Here's the question. At what biaxial strain in the (10-10) plane does the strain normal to the plane of Cs4HfSnCl12 (R-3m) reach −1.05 %, within 0.20 %? We answer it with PBEsol calculations in VASP. We can't pick any setting we like. We can run at -3, -1.5, +1.5 and +3 %, and only there.

Let's begin at −1.5 %. We get 1.12 %.

The last value was too high. We know a crystal that is stretched in a plane usually gets thinner across it. That tells us the side to search. +1.5 % is next, and it gives −0.97 %. Close enough to −1.05 %. We can stop.